Our aim is a minimum direct gap of 1.49 eV for MoS2 (P6_3/mmc), within 0.01 eV. The setting to vary is the biaxial strain in the (0001) plane, and each run is a PBE calculation in PySCF 2.15.1. We took structures that had already been relaxed with PBE+D3(BJ). Runs can be done at 0, +0.75, +1.5 and +2.25 %, but not at any setting in between or beyond.

The first run, at +0.75 %, gives 1.65 eV. Since the result is too high and the direction is not yet known, we make a second run at 0 %. The result is 1.73 eV. A straight line through the last two runs reaches the target at about +2.25 %. The nearest available setting is +2.25 %, which gives 1.50 eV. That meets the target of 1.49 eV. The search is complete after three runs.